### Tuning the mean nearest-neighbour distance of Na3Bi (P6_3/mmc) by thickness of a film with (0001) faces

The question for this entry: at which thickness of a film with (0001) faces does the mean nearest-neighbour distance of Na3Bi (P6_3/mmc) reach 3.105 Å, within 0.003 Å? We answer it with r2SCAN calculations in GPAW. Calculations can be done at 4.8, 9.6, 14.4 and 19.2 Å, and at no other setting.

At 9.6 Å the result is 3.141 Å. Too high, but one point says nothing about the direction. A second run at 14.4 Å gives 3.156 Å. Wrong direction. So we turn around and try 4.8 Å, which gives 3.104 Å. That is close enough to 3.105 Å to count, so the search ends after three runs.